Among 13 crystals that contain lead, we look for one whose density of states near the Fermi level equals 0.09 states/eV per atom within 0.01 states/eV per atom. Tblite calculates the density of states near the Fermi level at the GFN1-xTB level for one candidate at a time.

The table below lists the known mean atomic mass of each candidate.

```
candidate,mean atomic mass (u)
Ge7Pb (I-42m),89.45
Si4Ge4PbC (R3m),62.21
Si4Ge2PbC3 (I-4m2),50.08
Si3Ge2PbC2 (Cm),57.59
Si3Ge4Pb (P3m1),72.75
Ge9Pb (R3m),86.09
Si4Ge3PbC2 (R3m),56.15
Si3Ge3PbC (P3m1),65.17
Si3Ge2PbC2 (R3m),57.59
Si4Ge2PbC3 (R3m),50.08
Ge7Pb (P3m1),89.45
Ge9Pb (Cm),86.09
Si4Ge2PbC3 (P3m1),50.08
```

Among crystals that contain lead, those with a higher mean atomic mass mostly have a lower density of states near the Fermi level, according to earlier results. We use this to choose the next candidate.

The first candidate is Ge7Pb (I-42m), with a density of states near the Fermi level of 0.04 states/eV per atom.

That is too low, so the next candidate has a lower mean atomic mass: Ge9Pb (R3m), at 86.09 u. It gives 0.08 states/eV per atom.

Ge9Pb (R3m) returns 0.08 states/eV per atom and meets the target, which closes the search after two runs.